The minimum optical phonon frequency of TiSi (Cmmm) as the biaxial strain in the (001) plane is varied

The task is to find the biaxial strain in the (001) plane at which TiSi (Cmmm) has a minimum optical phonon frequency of 127.18 cm⁻¹, to within 0.70 cm⁻¹, using calculations with LDA in CP2K. You are limited to the settings -1.5, 0, +1.5 and +3 %, and no runs can be made at values in between.

As a starting point we take 0 %, and the result is 132.20 cm⁻¹. This is too high, and from a single run we cannot tell which way to go, so we make a second run at +1.5 %. It gives 128.54 cm⁻¹.

That moved us towards the target without reaching it, so the next run is further on, at +3 %. It gives 125.14 cm⁻¹. At this point the search stops without success: the settings +1.5 % and +3 % are adjacent, their results bracket the target of 127.18 cm⁻¹, and both lie outside the tolerance. The nearest result belongs to +1.5 % and is 128.54 cm⁻¹. A straight line through the two points crosses the target near +2.1 %.